# Selecting among crystals that contain titanium by formation energy

The search covers 12 crystals that contain titanium and stops at one whose formation energy is -2.46 eV/atom, within 0.08 eV/atom. Calculations use PBEsol in VASP, one candidate per run.

The table below collects the mean nearest-neighbour distance of all candidates, as obtained in earlier calculations.

```
candidate           mean nearest-neighbour distance (Å)
Ti2GaSi (P6_3/mmc)                               2.5260
Hf3TiZnAu (Cm)                                   2.8225
ZrTiC2 (R-3m)                                    2.2233
Ti2CuPt (P4mm)                                   2.6107
Ti4Zn3SnO12 (Im-3)                               2.0091
Ti3NbSi3Ge (Pm)                                  2.5780
TiSi2SnO8 (Pmmm)                                 1.8482
TiNb2Mo3N6 (P3m1)                                2.1608
Ti5Te4 (I4/m)                                    2.7667
TiMoSi2 (Pmm2)                                   2.6007
ZrHfTi2N4 (Pmm2)                                 2.1660
TiTaNb2Ru4 (Amm2)                                2.6551
```

Earlier results for crystals that contain titanium show that those with a larger mean nearest-neighbour distance mostly have a higher formation energy. The search uses this to choose the next candidate.

1. First calculated is Ti2GaSi. Its formation energy comes out as -0.34 eV/atom.
2. Too high. The next candidate, Ti4Zn3SnO12, has a smaller mean nearest-neighbour distance of 2.0091 Å and gives -2.41 eV/atom.

The value meets the target -2.46 eV/atom within the tolerance, so this crystal is the result of the search.